Target: band gap of AlAs (zinc blende) at 1.23 eV ± 0.02 eV. Variable: shear strain between [110] and [001]. Method PBEsol, program Quantum ESPRESSO 7.5. Runs are available only at 0, +2.25, +4.5 and +6.75 %.

Run 1, at +6.75 %: 0.93 eV.

Result of the first run is below the target. That run already sat at the limit of the range, so the search can only move one way. +2.25 % gives 1.22 eV. That meets the tolerance. No further runs needed.